Target: a mean nearest-neighbour distance of 3.04 Å for InTe (rock salt), within 0.01 Å. Parameter: strain along [001] under uniaxial stress. Method: PBE+D3(BJ) in CP2K. Runs are limited to -3, -2, -1 and 0 %.

The first run, at 0 %, gives 3.10 Å. The last value is too high. Because stretching a crystal usually moves its atoms apart, the search moves to -2 %. The result there is 3.04 Å. The deviation from the target is within the tolerance, which ends the search.